Finding the strain along [110] under uniaxial stress that gives ZnS (zinc blende) its wanted volume per atom

Calculations with PET-MAD-S 1.6 in UPET 0.3.1 tell us at which strain along [110] under uniaxial stress the volume per atom of ZnS (zinc blende) equals 19.72 Å³ within 0.01 Å³. The available runs use 0, +1, +2 and +3 %, and nothing lies in between.

The first run, at +3 %, gives 19.80 Å³.

The current result is too high. Since stretching a crystal usually gives it more volume, the next run moves to +2 %, which gives 19.73 Å³. This lies within the tolerance, so the search stops after two runs.